This section determines the pressure that brings the mean nearest-neighbour distance of KNa3Ga6 (I4mm) to 2.6747 Å within 0.0070 Å. The calculations use r2SCAN in the unnamed code. Our calculations admit no settings other than 0, 1.5, 3 and 4.5 GPa.

A first calculation at 0 GPa returns 2.7795 Å.

So far the value is too high. Given that pressure usually brings the atoms closer together, the search turns to 3 GPa, where the calculation yields 2.6944 Å.

The last step goes the right way but not far enough, so we move on to 4.5 GPa. It gives 2.6611 Å.

Both 3 GPa and 4.5 GPa, two adjacent settings, miss the tolerance, although their results enclose the target 2.6747 Å. The best available choice is 4.5 GPa, with 2.6611 Å. Linear interpolation between the two results gives about 3.9 GPa as the point where the target lies.